Density of PdGeO2 (R-3m) as a function of biaxial strain in the (0001) plane

The search described here concerns the biaxial strain in the (0001) plane at which the density of PdGeO2 (R-3m) attains 7.46 g/cm³, allowing a deviation of 0.02 g/cm³. It relies on calculations with PBEsol, run in VASP. Results can be obtained at -2.4, -1.2, 0, +1.2 and +2.4 %, and at no other settings.

The starting point is 0 %, which gives 7.28 g/cm³. The result so far is too low. The relation that stretching a crystal usually lowers its density determines the side on which the search continues, and the calculation at -2.4 % yields 7.45 g/cm³. With this result the target of 7.46 g/cm³ is met within the tolerance, and the search is complete.